The aim is a strain normal to the plane of 1.815 % for Mg2Co3Ni3C2 (P-4m2), within 0.200 %, by changing the biaxial strain in the (001) plane. Each setting was calculated with LDA, using VASP 6.6.1. One thing to be aware of is that the setting cannot be varied freely. Runs are possible at -3, -1.5, +1.5 and +3 % and at no other values.

At +3 %, the starting point, the result is −1.588 %. The current result is too low, and a crystal that is stretched in a plane usually gets thinner across it. Putting those two together, the next setting to try was +1.5 %. It gave −0.820 %.

The last two points, joined by a straight line, hit the target at about −3.6 %. The nearest setting to that is −3 %, which comes out at 1.870 %. Since this is within the tolerance, the search is finished, with three runs in total.